Suppose we need the density of PbO2 (rutile) to be 9.04 g/cm³, within 0.01 g/cm³. Calculations with PBEsol in SIESTA tell us which biaxial strain in the (110) plane achieves this. Calculations are available only at the following settings: -0.5, 0, +0.5 and +1 %.

A first calculation at 0 % yields 8.96 g/cm³.

The value so far is too low. Since stretching a crystal usually lowers its density, the next setting to try is -0.5 %, which gives 9.04 g/cm³.

Since this agrees with 9.04 g/cm³ within the tolerance, the search is complete after two runs.